Among 12 films that contain lithium, we look for one with an ionisation energy of 5.9 eV, within 0.2 eV. Each candidate is calculated in turn, using PBE in Quantum ESPRESSO 7.5. From earlier calculations, the candidates have these values of band gap:

| candidate | crystal structure | film | band gap (eV) |
|---|---|---|---|
| Li4AgCl5(100) | I4/mmm | 5.6 Å | 1.38 |
| LiCl(11-20) | wurtzite | 7.9 Å | 5.86 |
| Li2HfF6(11-20) | P-31m | 10.1 Å | 4.78 |
| Li2InCuP2(001) | – | 7 Å, Li at the surface | 0.65 |
| Li3Bi(0001) | P6_3/mmc | 8.5 Å | 0.93 |
| Li2TaSbO6(11-20) | R-3 | 5.2 Å | 2.54 |
| Li3Sb(0001) | P6_3/mmc | 4.2 Å | 1.25 |
| Li3Al2GaO6(10-10) | P31m | 13.9 Å | 1.83 |
| Li2Te(110) | antifluorite | 11.5 Å | 2.61 |
| Li2WGeO6(11-20) | R-3 | 7.6 Å | 2.00 |
| Li3As(11-20) | P6/mmm | 4.5 Å | 1.09 |
| CsLiTeO4(100) | I-4 | 9.1 Å | 2.70 |

In earlier results for films that contain lithium, candidates with a larger band gap have mostly had a higher ionisation energy, which points the search in a useful direction.

The search begins with Li4AgCl5(100), which gives 4.8 eV. That is too low, so next we take a crystal with a larger band gap: Li2TaSbO6(11-20), whose band gap is 2.54 eV. It gives 6.6 eV. The linear estimate from the last two results places the target near a band gap of 2.09 eV. The closest remaining candidate is Li2WGeO6(11-20), at 2.00 eV, which yields 7.3 eV. The result for Li2WGeO6(11-20) runs against the guide and away from the target, which shows that the band gap alone does not settle the matter. The search continues. To bring the value down, we pick Li3Al2GaO6(10-10), whose band gap of 1.83 eV is smaller. This yields 5.8 eV. So this crystal is the answer, matching 5.9 eV closely enough.